The strain along [001] under uniaxial stress that gives CaNiSi2O6 (C2/c) a chosen volume per atom

At which strain along [001] under uniaxial stress does the volume per atom of CaNiSi2O6 (C2/c) come to 11.431 Å³, within 0.010 Å³? Calculations with MACE-MPA-0 in MACE 0.3.16 answer this. Only the settings -2, -1, 0, +1 and +2 % are available for this search.

Starting at 0 %, the calculation gives 11.368 Å³.

The current value is too low. It is known that stretching a crystal usually gives it more volume. This points the search to +2 %, and the run there gives 11.505 Å³.

A straight line through the two latest results meets the target near +0.9 %. The closest available setting is +1 %, which gives 11.435 Å³.

This meets the target of 11.431 Å³ within the tolerance, so no further run follows.